This section reports on a search among 16 crystals of three elements for one with a transverse speed of sound of 1.958 km/s, with a tolerance of 0.060 km/s. Each candidate is calculated in turn with SevenNet-l3i5 in SevenNet 0.13.0. Earlier calculations give the following values of the volume per atom for the candidates.

<table>
<tr><th>candidate</th><th>volume per atom (Å³)</th></tr>
<tr><td>Y3ScS4 (Pm-3m)</td><td>20.441</td></tr>
<tr><td>In5CuSe8 (F-43m)</td><td>26.480</td></tr>
<tr><td>Rb2Hf2O5 (P4/mmm)</td><td>16.807</td></tr>
<tr><td>ZnNiSn2 (P-3m1)</td><td>19.974</td></tr>
<tr><td>Pd3Bi2Se2 (R-3m)</td><td>21.748</td></tr>
<tr><td>MgZn2Se3 (P3m1)</td><td>24.780</td></tr>
<tr><td>Mg4Ta2O9 (P321)</td><td>11.505</td></tr>
<tr><td>Ce2CuO4 (I4/mmm)</td><td>13.456</td></tr>
<tr><td>MgPtO2 (R-3m)</td><td>11.789</td></tr>
<tr><td>BaYO3 (Imma)</td><td>17.379</td></tr>
<tr><td>MgZn5O6 (P31m)</td><td>12.386</td></tr>
<tr><td>CdHg4Se5 (Imm2)</td><td>30.723</td></tr>
<tr><td>Zr4SiO10 (R-3m)</td><td>10.736</td></tr>
<tr><td>K2CaF4 (I4/mmm)</td><td>19.311</td></tr>
<tr><td>AlNiAg (R3m)</td><td>15.313</td></tr>
<tr><td>NiCu2Ir (P4mm)</td><td>12.527</td></tr>
</table>

The choice among the candidates draws on earlier results for crystals of three elements, in which those with a larger volume per atom mostly have a lower transverse speed of sound.

The search started from MgPtO2, for which the calculated transverse speed of sound is 2.319 km/s.

Since the value exceeds the target, the next candidate was chosen with a larger volume per atom. This is AlNiAg, at 15.313 Å³, and the result was 1.957 km/s.

This crystal meets the requirement, and the search is accordingly closed.